This section follows a search for the biaxial strain in the (100) plane that brings the volume per atom of TiO2 (rutile) to 10.56 Å³, with a tolerance of 0.02 Å³, based on rigid-ion Morse runs in LAMMPS. Runs are available at -1.5, -0.75, 0, +0.75 and +1.5 % and at no other settings, which means the setting in question can only be one of these.

The initial run is made at 0 % and gives 10.47 Å³. It is known that stretching a crystal usually gives it more volume. With the current value too low, this pointed the search toward +0.75 %, and the run there gave 10.56 Å³. With 10.56 Å³ at +0.75 %, the target of 10.56 Å³ is met, after two runs in total.